Quantum ESPRESSO calculations with PBEsol guide the search. The target is a mean nearest-neighbour distance of 2.653 Å for GaSb (zinc blende), within 0.001 Å. We vary the share of Ga replaced by Al. We restrict the search to the settings we can compute, which are 0, 25, 50, 75 and 100 %.

We begin with 25 %. This gives 2.648 Å. The value is too low. One run does not show which way to go, so we try 75 %. It gives 2.656 Å. Fit a straight line to the last two points. It predicts the target at about 56 %. At 50 %, the nearest setting, we obtain 2.653 Å. We are within the tolerance now, and the search stops after three runs.